### Search among crystals of three elements for a set formation energy

The aim is to find, among 16 crystals of three elements, one with a formation energy of -2.025 eV/atom to within 0.100 eV/atom. Each candidate is calculated in turn with LDA in VASP 6.6.1.

For each candidate, the mean nearest-neighbour distance is known from earlier calculations and is shown below.

<table>
<tr><th>candidate</th><th>structure</th><th>mean nearest-neighbour distance (Å)</th></tr>
<tr><td>Mg5CdSe6</td><td>P3m1</td><td>2.55</td></tr>
<tr><td>NbV2W3</td><td>Cmmm</td><td>2.61</td></tr>
<tr><td>ZrNi2Sn</td><td>P6_3/mmc</td><td>2.58</td></tr>
<tr><td>PrMg2Cu9</td><td>P6_3/mmc</td><td>2.52</td></tr>
<tr><td>Mg3ZnS4</td><td>P3m1</td><td>2.37</td></tr>
<tr><td>Mg2AsBr</td><td>R3m</td><td>2.54</td></tr>
<tr><td>MgZn3O4</td><td>Amm2</td><td>1.92</td></tr>
<tr><td>AgPtRu3</td><td>R3m</td><td>2.63</td></tr>
<tr><td>TiCdN2</td><td>I-42d</td><td>1.99</td></tr>
<tr><td>Ti3TaGe2</td><td>I4mm</td><td>2.59</td></tr>
<tr><td>VWO5</td><td>Amm2</td><td>1.85</td></tr>
<tr><td>Al3As2P</td><td>P3m1</td><td>2.40</td></tr>
<tr><td>Pb4Te3Se</td><td>R-3m</td><td>3.13</td></tr>
<tr><td>Y2Si3O9</td><td>P6_3/mcm</td><td>1.72</td></tr>
<tr><td>Sc2CdS4</td><td>Aem2</td><td>2.41</td></tr>
<tr><td>NbMoO4</td><td>P-42_1m</td><td>1.97</td></tr>
</table>

Among crystals of three elements, a larger mean nearest-neighbour distance has mostly gone with a higher formation energy in earlier results, and the search uses this as a guide. The first result, for ZrNi2Sn, is -0.602 eV/atom. Too high. The next choice is TiCdN2, whose mean nearest-neighbour distance of 1.99 Å is smaller, and its result is -0.912 eV/atom. The result exceeds the target. We move to a smaller mean nearest-neighbour distance and take Y2Si3O9 (1.72 Å), which yields -3.477 eV/atom. From the last two results, a linear estimate points to a mean nearest-neighbour distance of roughly 1.87 Å. Among those left, VWO5 is closest with 1.85 Å. It returns -2.510 eV/atom. Linear estimate from the last two results: a mean nearest-neighbour distance of about 1.92 Å. The nearest remaining candidate, MgZn3O4 at 1.92 Å, gives -2.009 eV/atom. That meets the target of -2.025 eV/atom within the tolerance. The search ends here, after five runs.